Solving for biaxial strain in the (10-10) plane: the maximum zone-centre phonon frequency without LO shift of Al2SbAs (R3m)

The task: find the biaxial strain in the (10-10) plane at which Al2SbAs (R3m) has a maximum zone-centre phonon frequency without LO shift of 334.8 cm⁻¹, to within 1.0 cm⁻¹. We compute with PBE in GPAW. Runs are possible at 0, +0.8, +1.6 and +2.4 %, and at no other setting.

We begin with +0.8 %. The result is 341.2 cm⁻¹. The value is too high. A single run cannot show the direction, so a second run at 0 % follows and gives 347.3 cm⁻¹.

The last two runs, joined by a straight line, reach the target near +1.64 %. The run at +1.6 %, the nearest setting, returns 335.1 cm⁻¹. This matches the target 334.8 cm⁻¹ within the tolerance, so no further run is needed. The search uses three runs.